The biaxial strain in the (110) plane at which Ti2N (rutile) attains a prescribed density

This section seeks the biaxial strain in the (110) plane for which Ti2N (rutile) attains a density of 5.203 g/cm³, allowing a deviation of 0.010 g/cm³. The density is calculated with PBEsol using the unnamed code. Runs were possible at -3, -2, -1 and 0 % only, and the discussion below is confined to these settings.

The search begins at 0 %, where the result is 5.049 g/cm³.

At −2 %, the calculation gives 5.205 g/cm³. This setting was selected because the preceding value was too low and because stretching a crystal usually lowers its density.

The deviation from the target is within the tolerance. The search is accordingly complete after two runs.